### Locating the pressure that sets the effective electron mass of CO2 (Cmce)

Calculations with OFR2 in VASP were used to find the pressure at which CO2 (Cmce) has an effective electron mass of 1.187 mₑ, within 0.020 mₑ. Before these calculations, the structures were relaxed with HSE06+D3, which is a different method. The calculations are limited to 0, 2, 4 and 8 GPa.

At 0 GPa, the first calculation gave 0.716 mₑ. The search began at an extreme setting. That run gave a value below the target. All remaining candidates therefore lie on one side. The next run, at 2 GPa, gives 0.719 mₑ.

The last run approached the target but did not reach it. The next run, further along at 4 GPa, yielded 0.750 mₑ. The direction was right, but the step too small. We therefore continued to 8 GPa and obtained 1.188 mₑ. The target of 1.187 mₑ was met at 8 GPa, with 1.188 mₑ, after four runs.

The following table summarizes every run in the sequence in which it was carried out.

```json
[
  {"pressure (GPa)": 0, "electron mass (mₑ)": 0.716},
  {"pressure (GPa)": 2, "electron mass (mₑ)": 0.719},
  {"pressure (GPa)": 4, "electron mass (mₑ)": 0.750},
  {"pressure (GPa)": 8, "electron mass (mₑ)": 1.188}
]
```